We're searching for the biaxial strain in the (0001) plane that gives Zr2SN2 (P-3m1) a phonon-limited electron mobility at 300 K normal to the strained plane of 123.49 cm²/(V s), plus or minus 1.00 cm²/(V s), by running PBEsol in Quantum ESPRESSO at several settings. Mobilities combine HSE06 bands (VASP) with GGA electron–phonon couplings (Quantum ESPRESSO). We can only run the calculation at a fixed set of settings, namely -1, 0, +1 and +2 %.

We start at -1 % and get 133.90 cm²/(V s). So the opening run was at the edge of the range, and it gave too high a value. There is no room to go further out, which means every remaining candidate is on one side. We take +1 % next and get 121.23 cm²/(V s). Somewhere between -1 % and +1 % the target must be reached, so we try 0 % next and get 126.91 cm²/(V s). The search stops with no setting found. The two neighbours 0 % and +1 % bracket the target, 123.49 cm²/(V s), but both results are outside the tolerance. We report +1 % as the closest, at 121.23 cm²/(V s), and note that a straight line between the two results reaches the target at about +0.6 %.